At what biaxial strain in the (100) plane does the minimum optical phonon frequency of SiGe (Pmma) reach 93.96 cm⁻¹, within 0.40 cm⁻¹? Calculations with LDA in CP2K answer this. Runs are available only at -3, -2, -1 and 0 %.

The first run, at 0 %, gives 100.54 cm⁻¹. The first run sat at the edge of the available settings. It came out too high. Settings on only one side are left to try. The run with −1 % gives 97.50 cm⁻¹. A linear estimate from the last two runs puts the target near −2.2 %. The run is made at −2 %, the closest available setting. The result is 93.89 cm⁻¹. The search ends here, after three runs. The result is within the tolerance.

All runs described above are listed below in the order they were made.

```json
[
  {"strain (%)": 0, "min. optical phonon at Γ (cm⁻¹)": 100.54},
  {"strain (%)": -1, "min. optical phonon at Γ (cm⁻¹)": 97.50},
  {"strain (%)": -2, "min. optical phonon at Γ (cm⁻¹)": 93.89}
]
```